**Finding the share of Cu replaced by Au that gives CuSn (NiAs type) its target lattice parameter c**

This memo tracks a search: for CuSn (NiAs type), what share of Cu replaced by Au brings the lattice parameter c to 4.99 Å within 0.03 Å? Each run uses PET-MAD-S 1.6 in UPET 0.3.1. The choice is restricted to the settings we can actually run, which are 0, 25, 50, 75 and 100 %.

The first run, at 75 %, gives 5.43 Å. Too high so far. One run is not enough to know which way to go, so a second one at 100 % follows, giving 5.61 Å. From the last two runs, a linear estimate lands at about 14 %. The closest setting we can use is 25 %. Result: 5.13 Å. The straight line through the two most recent runs hits the target around 3 %. At 0 %, the nearest available setting, we get 5.00 Å. Good enough: it is inside the tolerance band around 4.99 Å, so no further runs are needed.